**Target quasiparticle mass enhancement: a search across crystals that contain carbon**

Among 12 crystals that contain carbon, I searched for one whose quasiparticle mass enhancement equals 1.185 to within 0.006, using PBEsol+DMFT calculations in w2dynamics, one candidate at a time. Before these calculations, I relaxed all structures with r2SCAN. The DMFT results are for the paramagnetic state at 600 K. For reference, the candidates and their maximum lasting d-shell moment, known from earlier calculations, are:

```
candidate          max. lasting moment of a d shell (μB)
TaNb2WC2 (P3m1)                                     0.06
TaAlMoC (P6_3mc)                                    0.08
Nb6AlSnC2 (Fm-3m)                                   0.24
Ti3AlC (Pm-3m)                                      0.12
GaMo2C (R3m)                                        0.09
HfTaNb2C2 (P3m1)                                    0.07
VW2CN2 (Amm2)                                       0.10
ZrTi3C4 (Cmmm)                                      0.00
Pd3C (R-3c)                                         0.01
TaNbC2 (R-3m)                                       0.02
In2Ni6C (Fm-3m)                                     0.04
Zr2Ti2CN3 (R3m)                                     0.11
```

Among crystals that contain carbon, a larger maximum lasting d-shell moment has mostly gone with a larger quasiparticle mass enhancement in earlier results, and I chose candidates accordingly.

1. For the first candidate, TaAlMoC, the calculation gives 1.056.
2. To raise the result, I turned to Ti3AlC, which has a larger maximum lasting d-shell moment of 0.12 μB. Its result is 1.182.

The search therefore ends here, with this crystal as the one sought.